The question here is at which biaxial strain in the (010) plane the volume per atom of TiNbVMoSi4 (Pmm2) reaches 14.76 Å³, to within 0.03 Å³. We answer it with PET-MAD-S 1.6 calculations in UPET. Runs were not possible at arbitrary settings. We could use -2.4, -1.2, +1.2 and +2.4 % and no others.

Our first calculation is at -2.4 %. The result is 14.14 Å³.

The result so far is too low. Since stretching a crystal usually gives it more volume, the next setting should lie on the side that corrects this, so we ran -1.2 %, which gave 14.38 Å³.

A straight line through the last two runs reaches the target at about +0.7 %. The nearest available setting is +1.2 %, which gives 14.75 Å³.

That is close enough to the target of 14.76 Å³, and no further runs were needed. In total the search took three runs.